For MnCdPb2O4 (P4/mmm), we search for the pressure that brings the lattice parameter c to 8.577 Å, allowing a deviation of 0.040 Å. All runs use PBE in VASP 6.6.1. Only the following settings are available for runs: 0, 4, 8 and 12 GPa.

The first run, at 0 GPa, gives 9.200 Å.

Because pressure usually shortens the lattice parameters, a result that is too high points toward 8 GPa. Running at 8 GPa, we obtain 8.574 Å.

We have reached the target of 8.577 Å within the tolerance, which ends the search.

Interpolated between the runs, the value would equal 8.577 Å at roughly 7.96 GPa.